Among 9 point defects in crystals that contain nickel, I look for one with a defect formation energy of 1.855 eV, allowing 0.100 eV either way. Each candidate is calculated separately with PBE in the unnamed plane-wave code. Earlier calculations give the maximum shift of a host atom of each candidate, listed in the table below.

| candidate | crystal structure | defect | max. shift of a host atom (Å) |
|---|---|---|---|
| Ni3PtSi4 | Pm | Ni vacancy (site 3 of 3), cell of 31 atoms | 0.1 |
| MnNiP | P-62m | Mn vacancy, cell of 26 atoms | 0.1 |
| YNi2Ge2 | I4/mmm | Y vacancy, cell of 24 atoms | 0.1 |
| V2CoNiSi2 | P-4m2 | Co interstitial, cell of 25 atoms | 0.1 |
| CoNi4Si10 | Immm | Ni vacancy (site 1 of 2), cell of 29 atoms | 0.2 |
| Fe2CoNi5 | Pmmm | Fe-on-Co antisite, cell of 32 atoms | 0.0 |
| FeCoNiPt | P4/mmm | Pt-on-Fe antisite, cell of 32 atoms | 0.1 |
| Al6CoNi3Ru2 | Cmmm | Al-on-Ni antisite (8-fold site), cell of 36 atoms | 0.1 |
| NiMoP2 | P6_3/mmc | Mo-on-P antisite, cell of 32 atoms | 0.3 |

Within point defects in crystals that contain nickel, the earlier data show that a larger maximum shift of a host atom usually means a higher defect formation energy. This guides which crystal I look at next. For the Fe-on-Co antisite in Fe2CoNi5, the first crystal I calculate, the result is 0.064 eV. The result lies below the target. Next I take the Ni vacancy in Ni3PtSi4, with a larger maximum shift of a host atom of 0.1 Å, and obtain 1.797 eV. That matches the target of 1.855 eV, and I stop after two runs.